# The band gap of crystals that contain aluminium: a screening

This search goes through 15 crystals that contain aluminium to find a band gap of 1.142 eV, within 0.080 eV. We calculate the band gap with PBE+D3(BJ) in CP2K for one crystal at a time. PBE provides the relaxed crystal structures that these calculations start from.

The known mean atomic mass of all candidates appears in the following table.

| candidate | structure | mean atomic mass (u) |
|---|---|---|
| AlIn3O6 | R3 | 46.74 |
| AlInSe3 | R-3c | 75.74 |
| Al3Ga2As2P3 | R3m | 46.32 |
| Al3In2As3P2 | Cm | 59.73 |
| Zn2Al3InO8 | Cm | 32.47 |
| Ba3AlAs3 | Cmce | 94.82 |
| ZnAlGaO4 | R3m | 32.30 |
| Al3Ga2Sb5 | Cm | 82.92 |
| Al2GaInN4 | Cm | 36.82 |
| Al4Ga4AsN7 | Pm | 34.99 |
| Al3Ga2As3P2 | Cm | 50.71 |
| Al2SiSnO7 | Cm | 28.43 |
| AlGa5N6 | Cm | 38.30 |
| AlGaSbN | Cm | 58.12 |
| AlGa2InSbAs3 | P3m1 | 78.47 |

Earlier results for crystals that contain aluminium show that those with a higher mean atomic mass mostly have a smaller band gap, and this guides the choice of the next candidate.

A first calculation for Al2GaInN4 yields 1.849 eV.

The result lies above the target. We therefore turn to Al3Ga2As3P2, whose mean atomic mass of 50.71 u is higher, and obtain 1.455 eV.

A straight line through the last two results puts the target at a mean atomic mass of about 61.74 u. Among the crystals left, Al3In2As3P2 comes nearest with 59.73 u, and it gives 1.069 eV.

So the search ends here, with the crystal it looks for.